The target is a volume per atom of 15.31 Å³, with a tolerance of 0.50 Å³. There are 12 crystals of three elements to choose from. We calculate them one at a time, with MACE-MPA-0 in MACE.

The mean atomic mass does not need to be calculated. The table below gives it for every candidate.

| candidate | structure | mean atomic mass (u) |
|---|---|---|
| Nb2SbC | P6_3/mmc | 80 |
| Si2PbC3 | P3m1 | 50 |
| Pd2RhIr | C2/m | 127 |
| ZnSnO2 | P-6m2 | 54 |
| TiWC2 | R-3m | 64 |
| Zr6MnTe2 | P-62m | 95 |
| SrPbTe2 | R-3m | 138 |
| PrOs4P12 | Im-3 | 75 |
| ZnSnSe2 | R-3m | 86 |
| CeClO | P4/nmm | 64 |
| MgSnN2 | R3m | 43 |
| GaBN2 | P3m1 | 27 |

Here is a useful pattern from earlier results. Among crystals of three elements, the volume per atom is mostly larger when the mean atomic mass is higher. This guides the search.

Our first choice is MgSnN2. For it we obtain 14.62 Å³. This result is too low. So we pick a crystal with a higher mean atomic mass. We choose Si2PbC3, whose mean atomic mass is 50 u. It gives 13.05 Å³. With Si2PbC3, we got further from the target. The rule of thumb did not work here. Other things besides the mean atomic mass matter. The search goes on. Being below the target, this calls for a higher mean atomic mass. The next candidate is therefore TiWC2, whose mean atomic mass of 64 u leads to 10.16 Å³. The result for TiWC2 is a surprise. It lies further from the target, although the mean atomic mass suggested otherwise. The mean atomic mass is not the only factor. The search continues. Being too low, the result leads to ZnSnSe2, a candidate with a higher mean atomic mass of 86 u. Its calculation gives 23.35 Å³. A straight line through the last two results puts the target at a mean atomic mass of about 73 u. Of the remaining candidates, PrOs4P12 comes nearest (75 u), and it gives 15.67 Å³. PrOs4P12 is the answer. It gives 15.67 Å³, which meets the target of 15.31 Å³. This took five runs.